Which of these 13 sheets that contain selenium reaches an ionisation energy of 5.09 eV, to within 0.03 eV? Candidates were calculated one by one, PBE+D4 in VASP. Before these calculations, all crystal structures were relaxed with PBE+D3(BJ).

The table lists the band gap for each candidate, from previous calculations.

```
candidate             form  band gap (eV)
Bi2Sb2Te3Se3      2 layers          0.361
Sb2Se3            2 layers          0.734
As2Se3            4 layers          0.630
BiSbSe2I2         2 layers          1.401
P2Se3         single layer          1.805
Bi4Te3Se3         2 layers          0.536
Ga2SeS            2 layers          1.751
Bi2Te2Se      single layer          0.905
GaSe              4 layers          1.180
In2SeS            2 layers          1.263
In3Se2S           2 layers          1.191
Ga2TeSe           4 layers          0.650
BiSb3Te4Se2   single layer          0.700
```

The choice is guided by earlier results for sheets that contain selenium, where a larger band gap mostly came with a higher ionisation energy. First candidate: P2Se3, with an ionisation energy of 5.43 eV. Too high. Moving to a smaller band gap, I ran BiSbSe2I2 (band gap 1.401 eV) and got 5.69 eV. BiSbSe2I2 breaks the expected trend, which shows that band gap does not account for everything. Since the value is too high, a smaller band gap is needed. As2Se3, with 0.630 eV, gives 5.10 eV. This crystal meets the target within the tolerance. Total: three runs.